The search looks among 12 films that contain calcium for one with an ionisation energy of 8.2 eV, to within 0.2 eV. Candidates are calculated one after the other with PBEsol in GPAW 26.7.0.

Earlier calculations provide the band gap for all candidates, shown in the table.

| candidate | crystal structure | film | band gap (eV) |
|---|---|---|---|
| CaSO4(001) | Cmcm | 10.5 Å | 5.56 |
| CaZnF4(001) | I4_1/a | 11.0 Å | 5.00 |
| CaF2(111) | fluorite | 9.4 Å | 6.78 |
| Ca4SiGe(101) | P4/mmm | 12.3 Å | 0.64 |
| SrCaSi(010) | Pnma | 9.8 Å | 0.32 |
| Rb2CaH3F(001) | – | 15 Å, F at the surface | 2.96 |
| Ca2Y2As2C(11-20) | P-6m2 | 4.2 Å | 0.16 |
| Ca2SnO4(010) | Pbam | 14.5 Å | 2.73 |
| CaCdAsBr(11-20) | P-6m2 | 4.8 Å | 1.97 |
| Ca3H2I4(100) | I4/mmm | 13.4 Å | 2.36 |
| CaLiGaAs2(11-20) | P3m1 | 6.2 Å | 0.73 |
| Rb2CaHfSe4(010) | C2/m | 4.0 Å | 2.48 |

Among films that contain calcium, a larger band gap has mostly gone with a higher ionisation energy in earlier results, and the search uses this as a guide. The calculation for CaSO4(001), the first candidate, gives 7.2 eV. To bring the value up, a crystal with a larger band gap is chosen: CaF2(111), at 6.78 eV. It gives 8.1 eV. That matches the target of 8.2 eV, and the search stops with this crystal.